# Screening crystals that contain molybdenum for a target Young's modulus

This section follows a search through 11 crystals that contain molybdenum for a Young's modulus of 110.7 GPa, with a tolerance of 3.0 GPa, where each candidate was calculated in turn with PET-OMAD-S+D3(BJ) in UPET 0.3.1.

Known from earlier work, the volume per atom of each candidate appears in the table below.

| candidate | volume per atom (Å³) |
|---|---|
| WMo3S8 (Pmm2) | 16.34 |
| WMoTeSe2S (Pm) | 19.38 |
| Mo4Te5S3 (Pm) | 20.72 |
| Mo4TeSe4S3 (Pm) | 18.23 |
| W2Mo2TeSe6S (P3m1) | 18.92 |
| W2MoSi6 (C222) | 12.87 |
| WMoO4 (Cm) | 11.20 |
| WMoTe2S2 (P-6m2) | 19.34 |
| WMoTeSe3 (Pmn2_1) | 19.84 |
| Mo4Te3Se2S3 (Pm) | 19.41 |
| BaSrZnMoO6 (F-43m) | 12.50 |

The choice of candidates was guided by a trend seen earlier for crystals that contain molybdenum: where the volume per atom is larger, the Young's modulus is mostly lower.

WMo3S8 is taken first, and its Young's modulus comes to 128.1 GPa. The value is too high, which points to a crystal with a larger volume per atom, and Mo4TeSe4S3, whose volume per atom is 18.23 Å³, yields 111.7 GPa. This is the crystal that was sought, and the search ends here.